### Search among films with (11-20) faces for a specified surface energy

Among 9 films with (11-20) faces, a crystal with a surface energy of 2.65 J/m² ± 0.10 J/m² is sought. Candidates are calculated one after another using UPET at the PET-MAD-S 1.6 level.

The following values of mean nearest-neighbour distance were taken from earlier calculations on the candidates.

```
candidate       crystal structure    film  mean nearest-neighbour distance (Å)
PdPtTe2(11-20)                R3m   8.0 Å                                 2.59
ZrWC(11-20)                  P3m1   4.7 Å                                 2.09
Ta6C2N(11-20)                P312  10.8 Å                                 2.13
ScTaC2(11-20)                R-3m   4.8 Å                                 2.17
Lu(11-20)                     hcp  10.4 Å                                 3.34
CoPdO2(11-20)                R-3m   5.7 Å                                 1.87
Cd2PI(11-20)                  R3m   4.3 Å                                 2.55
AgBr(11-20)              wurtzite  13.1 Å                                 2.63
GaInAsP(11-20)                R3m   6.1 Å                                 2.43
```

The choice of candidates is guided by earlier results for films with (11-20) faces, in which a larger mean nearest-neighbour distance mostly goes with a lower surface energy.

1. Starting with Ta6C2N(11-20), a value of 3.71 J/m² was obtained.
2. Since the value was above the target, GaInAsP(11-20) was tried next, with a larger mean nearest-neighbour distance of 2.43 Å. The result was 0.65 J/m².
3. A straight line through the last two results put the target at a mean nearest-neighbour distance of about 2.23 Å. Of the remaining candidates, ScTaC2(11-20) came nearest (2.17 Å) and gave 3.55 J/m².

The search was ended without a match. On the basis of the results so far and the rule that guided the search, the wanted crystal is expected to have a mean nearest-neighbour distance between 2.17 Å and 2.43 Å, but none of the untried candidates falls in that range. The closest result was obtained for ScTaC2(11-20), at 3.55 J/m².